The aim is to find which of 10 crystals of space group Pmm2 has a minimum direct gap of 2.238 eV, within 0.070 eV. The minimum direct gap is calculated with PBEsol in VASP, one candidate at a time. The volume per atom of each candidate is already known from earlier calculations and is listed in the table below.

| candidate | volume per atom (Å³) |
|---|---|
| GaIn3AsP3 | 24.7 |
| ZrTi2SnO8 | 10.5 |
| Sr2NbSbO6 | 15.9 |
| CsGeI2Br | 38.5 |
| Na2TaNbO6 | 12.3 |
| BeCd2PbSe4 | 26.4 |
| YScAl2N4 | 10.7 |
| Zr2AlAgO6 | 13.3 |
| HfTi2GeO8 | 11.8 |
| SrZnAsI | 37.1 |

In earlier results for crystals of space group Pmm2, candidates with a larger volume per atom have mostly had a smaller minimum direct gap. This is used here to narrow the choice.

We begin with ZrTi2SnO8, for which the calculation gives 2.336 eV.

As the result exceeds the target, we turn to a crystal with a larger volume per atom, namely HfTi2GeO8 (11.8 Å³), which yields 2.205 eV.

Its result matches the target of 2.238 eV within the tolerance, so the search stops after two runs with this crystal.